## Determination of the strain along [100] under uniaxial stress that sets the transverse strain of La2Ga8Co (P4/mmm)

Question: at which strain along [100] under uniaxial stress does the transverse strain of La2Ga8Co (P4/mmm) reach 0.193 %, within 0.040 %? Calculations with r2SCAN in VASP are used to answer it. For this search, runs are limited to -2, -1, +1 and +2 %.

The first run, at +2 %, gives -0.375 %. -1 % is chosen next because the value so far is too low and a crystal that is stretched in one direction usually shrinks across it. It gives 0.198 %. The result matches 0.193 % within the tolerance. The search ends here.